Which of 9 crystals of space group Pn-3m has a volume per atom of 13.5 Å³, within 0.5 Å³? Candidates are calculated one after another with PBE, run in CP2K.

Each candidate's mean atomic mass is known from the start. The values are as follows.

| candidate | mean atomic mass (u) |
|---|---|
| Zn3P2 | 51.62 |
| Li2O | 9.96 |
| NaLi3O2 | 12.63 |
| In2O | 81.88 |
| Zn3Sb2 | 87.93 |
| Cu2O | 47.70 |
| Hg2O | 139.06 |
| Zn3As2 | 69.20 |
| Ag2O | 77.25 |

Earlier results for crystals of space group Pn-3m show that those with a higher mean atomic mass mostly have a larger volume per atom. This was used to guide the choice. For Zn3Sb2, taken first, the volume per atom is 26.1 Å³. The value lies above the target. A lower mean atomic mass is therefore sought, and Li2O, at 9.96 u, gives 12.3 Å³. A straight line through the last two results puts the target at a mean atomic mass of about 16.74 u. Of those left, NaLi3O2 comes nearest (12.63 u) and gives 10.4 Å³. Against the rule of thumb, NaLi3O2 moved the result away from the target. Clearly the mean atomic mass is not the only factor, and the search goes on. Since the last value falls short of the target, a candidate with a higher mean atomic mass is chosen. Cu2O (47.70 u) gives 13.5 Å³. The target of 13.5 Å³ is met by this crystal. The search is complete after four runs.